**Finding the share of Ru replaced by Co that gives AlRu (CsCl type) a chosen Poisson's ratio**

At which share of Ru replaced by Co does the Poisson's ratio of AlRu (CsCl type) reach 0.2193, within 0.0060? Calculations with PET-MAD-S 1.6 in UPET 0.3.1 answer this. Calculations are available only at the following settings: 0, 25, 50, 75 and 100 %.

We start at 0 % and obtain 0.2715. Since the first run already sat at one end of the range of settings and its value was too high, the remaining candidates all lie on one side of it. Of these, 50 % comes next, and it gives 0.2304. If we draw a straight line through the last two results, it meets the target near 64 %. We run at 75 %, the closest setting available, and obtain 0.2020. Neither 50 % nor 75 % reaches 0.2193 within the tolerance, although the target lies between their results and no setting lies between them. We therefore report 50 %, with 0.2304, as the closest. Linear interpolation suggests the target would be met at about 60 %.